### Selection from crystals that contain indium by band gap

The band gap is to be calculated, candidate by candidate, for 8 crystals that contain indium until one matches 1.117 eV within 0.090 eV. All runs use r2SCAN in VASP 6.6.1. The structures used here were obtained from an earlier relaxation with LDA. Known values of mean atomic mass for the candidates are as follows.

| candidate | structure | mean atomic mass (u) |
|---|---|---|
| Ga2InSbAs2 | P3m1 | 87.64 |
| In2Cd3GeO8 | Cm | 54.82 |
| InCoCuPd | F-43m | 85.93 |
| InAg3Se2 | Pmmm | 99.40 |
| ScInN2 | R-3m | 46.95 |
| In2AsP | P3m1 | 83.88 |
| GaInO3 | P6_3/mmc | 46.51 |
| GaIn2N3 | P-3m1 | 56.90 |

Guided by earlier results for crystals that contain indium, in which the band gap is mostly smaller where the mean atomic mass is higher, the search proceeds accordingly. For InCoCuPd, the first candidate, the band gap comes out as 0.000 eV. The value is too low. Next comes GaIn2N3, with a lower mean atomic mass of 56.90 u, giving 1.153 eV. After two runs, this crystal is identified as the one sought.